The biaxial strain in the (010) plane needed for a given volume per atom of Al2GaP3 (Cc)

At which biaxial strain in the (010) plane does the volume per atom of Al2GaP3 (Cc) reach 22.11 Å³, within 0.06 Å³? Calculations with GFN1-xTB in tblite answer the question. Calculations are available only at 0, +1.2, +2.4 and +3.6 %.

The first run, at 0 %, gives 21.75 Å³. The value found up to this point is too low. Stretching a crystal usually gives it more volume, so the search moves to +1.2 %, where the result is 22.12 Å³.

Since the value is now within the tolerance, no further runs are needed. The search took two runs in all. By interpolation between the runs, the setting for exactly 22.11 Å³ is about +1.17 %.